### A crystal with a set Debye temperature among crystals that contain tellurium

11 crystals that contain tellurium are candidates. Target Debye temperature: 224.5 K, within 3.0 K. Each is calculated in turn with PET-MAD-S 1.6+D3(BJ) in UPET.

Earlier calculations give the volume per atom of each candidate:

```
candidate           volume per atom (Å³)
ZnCd2Te3 (C2)                       32.2
GeSnTeS3 (P1)                       27.9
HgTe (P3_221)                       31.6
AlCuTe2 (P3m1)                      27.1
Zn2TeSe (R3m)                       25.1
ZnCd3Te3S (R3m)                     30.2
LiIn3P2Te2 (P-4m2)                  28.4
Mg6Te4SeS (C222)                    29.8
GaInAg2Te4 (I-4)                    31.8
MgCd4Te3Se2 (R3m)                   31.7
Mg3Te2S (I-4m2)                     29.1
```

Earlier results for crystals that contain tellurium show that those with a larger volume per atom mostly have a lower Debye temperature. This guides the choice.

1. Zn2TeSe first: 247.2 K.
2. To bring the result down, AlCuTe2 was tried, having a larger volume per atom of 27.1 Å³. It gives 221.6 K.

It is within tolerance, so this is the crystal sought.